Search among films that contain zinc for a target work function

The aim is to find, among 12 films that contain zinc, one with a work function of 4.28 eV within 0.04 eV. Candidates are calculated one at a time with PBEsol in VASP 6.6.1. From earlier calculations, the candidates have the following values of mean nearest-neighbour distance.

| candidate | crystal structure | film | mean nearest-neighbour distance (Å) |
|---|---|---|---|
| ScZn(110) | CsCl type | 14.0 Å | 2.836 |
| ZnRu2Si(110) | P4/mmm | 4.1 Å | 2.483 |
| Mg3Zn2Cd(001) | – | 14 Å, Cd at the surface | 2.761 |
| Ce2ZnCu3(010) | Cm | 8.8 Å | 2.593 |
| ZnNiTe2(10-10) | P-3m1 | 11.0 Å | 2.618 |
| ZnGeAsP(11-20) | R3m | 5.9 Å | 2.315 |
| ZnCu(110) | CsCl type | 10.3 Å | 2.503 |
| Zr2ZnNiGe2(010) | Immm | 3.8 Å | 2.550 |
| ZnNiAs2Te2(100) | Pmn2_1 | 6.5 Å | 2.416 |
| ZnAl2(10-10) | CdI2 type | 12.1 Å | 2.704 |
| ZnSnSb2(110) | I-42d | 6.7 Å | 2.674 |
| Hf2ZnRe(110) | Heusler | 4.6 Å | 2.657 |

Within films that contain zinc, earlier data show that crystals with a larger mean nearest-neighbour distance mostly have a smaller work function. This is used to direct the search.

The search begins with Mg3Zn2Cd(001). Its work function is calculated as 3.98 eV. The value lies below the target. The next candidate has a smaller mean nearest-neighbour distance: ZnSnSb2(110), at 2.674 Å, which gives 4.72 eV. Drawing a straight line through the two latest results gives a mean nearest-neighbour distance of about 2.726 Å. ZnAl2(10-10), with 2.704 Å, is closest among those left and yields 4.29 eV. This lies within the tolerance of the target, and the crystal is the one looked for. The search ends after three runs.